The question here is which biaxial strain in the (001) plane brings the in-plane stress of AlGa6InN8 (P-42m) to 2.2 GPa within 0.5 GPa. It is answered with MACE-MPA-0+D3(BJ) calculations in MACE 0.3.16. At settings other than -2.4, -1.2, +1.2 and +2.4 %, no runs could be done.

Starting at +2.4 % gives a value of 4.7 GPa. Up to this point the value was too high. It is known that more stretching needs more tensile stress, so the search moved to +1.2 % and obtained 2.4 GPa. The difference from the target is within the tolerance, and the search was complete after two runs.